Which of 11 arsenic-doped crystals that contain sulfur has a change in volume per atom of -1.24 %, within 0.08 %? The change in volume per atom is calculated with PBE in VASP, one candidate at a time. The distance to the site's neighbours of each candidate is known from earlier calculations and is listed below.

| candidate | crystal structure | defect | mean distance to neighbours (Å) |
|---|---|---|---|
| Cd4SeS3 | Amm2 | As-doped, cell of 32 atoms | 2.624 |
| MgPbSeS | R3m | As-doped, cell of 28 atoms | 2.796 |
| Zn2SeS | P-4m2 | As-doped, cell of 32 atoms | 2.420 |
| Cd2SeS | P3m1 | As-doped, cell of 36 atoms | 2.616 |
| Ga3SbS4 | I4/mmm | As-doped, cell of 32 atoms | 2.678 |
| Cd3TeSeS | P3m1 | As-doped, cell of 36 atoms | 2.614 |
| Pb2SeS | R-3m | As-doped, cell of 28 atoms | 2.992 |
| ZnS | wurtzite | As-doped, cell of 36 atoms | 2.422 |
| BaSeS | Cc | As-doped, cell of 24 atoms | 2.385 |
| Zn5HgSe3S3 | P3m1 | As-doped, cell of 36 atoms | 2.521 |
| Sn2Pb3S5 | C2/m | As-doped, cell of 30 atoms | 2.942 |

For arsenic-doped crystals that contain sulfur, earlier results suggest that a larger distance to the site's neighbours usually comes with a smaller change in volume per atom, so the choice follows that trend.

The calculation for As-doped Cd2SeS, the first candidate, gives a change in volume per atom of 0.65 %.

A candidate with a larger distance to the site's neighbours should bring the value down. The next one is As-doped Pb2SeS, whose distance to the site's neighbours is 2.992 Å, and it gives -1.19 %.

This matches the target of -1.24 % within the tolerance. The crystal sought has been found.